At which strain along [010] under uniaxial stress does SiGe5Sn4 (Imm2) have a density of 5.193 g/cm³? We accept a deviation of 0.006 g/cm³. The calculations use r2SCAN in the unnamed code. You can run the calculation at -1.5, 0, +1.5 and +3 %, but at no other setting.

The first run is at 0 %. It gives 5.276 g/cm³.

The current value is too high. Because stretching a crystal usually lowers its density, the next setting is +3 %. This run gives 5.194 g/cm³.

This is within the tolerance, so the search ends.